This section seeks the biaxial strain in the (0001) plane that brings the mean nearest-neighbour distance of AlGaPN (P3m1) to 2.0413 Å, within 0.0005 Å. The calculations are done with LDA in VASP 6.6.1. Within this work, runs are possible at -3, -2, -1 and 0 % and at no other settings.

The first run, at 0 %, gives 2.0457 Å. It is known that stretching a crystal usually moves its atoms apart. With the present value too high, the next run therefore uses -1 %, which yields 2.0414 Å. The tolerance is satisfied at this point, which concludes the search.